This section determines, by calculation with PBEsol in SIESTA 5.4.2, the share of In replaced by Al that gives In3P2N (Pm) a mean nearest-neighbour distance of 2.104 Å to within 0.010 Å. At settings other than 0, 33.3, 66.7, 83.3 and 100 %, no runs could be done.

At 83.3 %, the first calculation yields 2.127 Å. This value is too high. Since a single run does not indicate in which direction to proceed, a second run is made at 33.3 %. It gives 2.242 Å. A straight line fitted through the two latest points meets the target near 93 %. The closest setting available, 100 %, yields 2.103 Å. This lies within the tolerance, and the search ends after three runs.